The aim here is to find the biaxial strain in the (0001) plane for which TiNbMo2S8 (P3m1) has a density of 4.68 g/cm³, within 0.01 g/cm³, using GFN1-xTB calculations in tblite. Runs are limited to -1, 0, +1 and +2 %, and no intermediate settings are available.

Starting at 0 %, we obtain 4.75 g/cm³. So far the value is too high. It is known that stretching a crystal usually lowers its density. The search therefore moves to +2 %, which gives 4.60 g/cm³. The last two results define a straight line that meets the target at about +0.9 %. At +1 %, the nearest setting available, the value is 4.67 g/cm³. The target value is thus reached within the tolerance, and the search ends at this point.